The task is to find, among 11 crystals that contain scandium, a crystal whose formation energy is -0.29 eV/atom to within 0.05 eV/atom. I run PBE calculations in VASP 6.6.1 for one candidate after another. The following table lists the volume per atom for every candidate, as known from earlier calculations.

| candidate | volume per atom (Å³) |
|---|---|
| ScGa2N3 (P6_3mc) | 12.74 |
| Sc3GaN4 (Imma) | 11.18 |
| Sc2GeTe2Se2 (Imm2) | 26.76 |
| Sc2Zr2GaIn (P-6m2) | 21.70 |
| ScInO3 (Pna2_1) | 12.21 |
| ScTaIr6B (F-43m) | 14.43 |
| Sc2AlNi2 (P4/mbm) | 16.17 |
| ScAuPb2 (Heusler) | 24.68 |
| ScAl5N6 (P31m) | 11.21 |
| Y2ScZn8In (Pmm2) | 19.11 |
| YScGa2N4 (Cm) | 11.86 |

Among crystals that contain scandium, a larger volume per atom mostly goes with a higher formation energy, as earlier results show. This tells me which candidate to try. First I calculate Sc3GaN4, which gives -1.39 eV/atom. That is too low, so I turn to a crystal with a larger volume per atom: Sc2Zr2GaIn, whose volume per atom is 21.70 Å³. It gives -0.28 eV/atom. That matches the target of -0.29 eV/atom, and I stop after two runs.